To find the pressure giving Mn3RhN (Pm-3m) a mean nearest-neighbour distance of 1.9932 Å (tolerance 0.0010 Å), a series of r2SCAN calculations was run in VASP. Runs are limited to 0, 3, 6 and 12 GPa.

At 0 GPa, the calculated value is 2.0173 Å. So far the value is too high. It is known that pressure usually brings the atoms closer together. The next setting is therefore 6 GPa, which gives 2.0048 Å. A linear estimate from the last two points puts the target near 11.6 GPa. The run at 12 GPa, the closest available setting, gives 1.9935 Å. This is within the tolerance, and the search ends.